Looking through crystals of space group P-4m2 for the right maximum zone-centre phonon frequency without LO shift

Goal: find a crystal among 12 crystals of space group P-4m2 with a maximum zone-centre phonon frequency without LO shift of 519.3 cm⁻¹ ± 10.0 cm⁻¹. Each candidate gets its own SevenNet-0 run in SevenNet 0.13.0. The candidates, with their mean atomic mass, which is known already:

```
candidate    mean atomic mass (u)
InBP2                        46.9
TiSi2SnO8                    29.2
GaBP2                        35.6
AlBP2                        24.9
MgScGaC2                     32.6
Gd2AuSn4                    140.9
ZrHfO4                       55.6
Si7Sn                        39.4
Al2Ga4As3P3                  54.2
MgZnSe2                      61.9
Al2Co2NiAg                   56.4
Al3CuAs2Se2                  56.5
```

Guide for the choice: in earlier results for crystals of space group P-4m2, those with a higher mean atomic mass mostly have a lower maximum zone-centre phonon frequency without LO shift.

Starting with Si7Sn, the calculated maximum zone-centre phonon frequency without LO shift is 420.2 cm⁻¹. That's too low, so next is a crystal with a lower mean atomic mass: AlBP2, at 24.9 u. It gives 600.0 cm⁻¹. The last two results, joined by a straight line, point to a mean atomic mass of about 31.4 u. Among the candidates left, MgScGaC2 is nearest, with 32.6 u, and gives 516.5 cm⁻¹. This crystal fits the target of 519.3 cm⁻¹. The search ends here.